The question here is which of 12 crystals of space group Fm-3m has a minimum direct gap of 4.9 eV, to within 0.3 eV. I calculated the minimum direct gap of the candidates one after another with HSE06@PBE, using GPAW. Before these calculations, I had relaxed all structures with PBE.

The table below gives the known mean atomic mass of every candidate.

<table>
<tr><th>candidate</th><th>mean atomic mass (u)</th></tr>
<tr><td>Cs2SiF6</td><td>45.32</td></tr>
<tr><td>Cs2CdHgF6</td><td>69.28</td></tr>
<tr><td>Sr6BiAsN2</td><td>83.76</td></tr>
<tr><td>Sr2ZnWO6</td><td>52.05</td></tr>
<tr><td>Cs2LiLuCl6</td><td>66.04</td></tr>
<tr><td>Cs2PtCl6</td><td>74.84</td></tr>
<tr><td>Ba3WO6</td><td>69.18</td></tr>
<tr><td>Cs3Sb</td><td>130.12</td></tr>
<tr><td>Li6CdCl8</td><td>29.18</td></tr>
<tr><td>Rb2SiF6</td><td>34.78</td></tr>
<tr><td>Sr2NbInO6</td><td>47.90</td></tr>
<tr><td>K2SiF6</td><td>24.47</td></tr>
</table>

Among crystals of space group Fm-3m, a higher mean atomic mass has in earlier calculations mostly gone together with a smaller minimum direct gap, and I relied on this to choose the next candidate.

My first calculation was for Sr2NbInO6, giving 5.6 eV. The result lies above the target, which calls for a higher mean atomic mass. I took Sr2ZnWO6, at 52.05 u, and its calculation gave 4.8 eV. With this result inside the tolerance, I identified this crystal as the one sought.